Adjusting pressure in MgTi2NiO6 (R3) until the lattice parameter a matches the target

I want to find the pressure at which the lattice parameter a of MgTi2NiO6 (R3) reaches 5.0581 Å, within 0.0040 Å, using PET-OMat-S calculations in UPET. My runs have to be done at one of 0, 2.5, 5 and 7.5 GPa.

Starting at 5 GPa, I get 5.0491 Å. Result is too low. From physics, pressure usually shortens the lattice parameters. Next I ran 0 GPa, and it gave 5.0877 Å. The results at 0 GPa and 5 GPa bracket the target. I ran 2.5 GPa between them and got 5.0677 Å. Neither 2.5 GPa nor 5 GPa gets within tolerance of the target, although 5.0581 Å lies between their results and they are adjacent settings. I note 5 GPa as the closest, with 5.0491 Å. A straight line through both results crosses 5.0581 Å at about 3.8 GPa.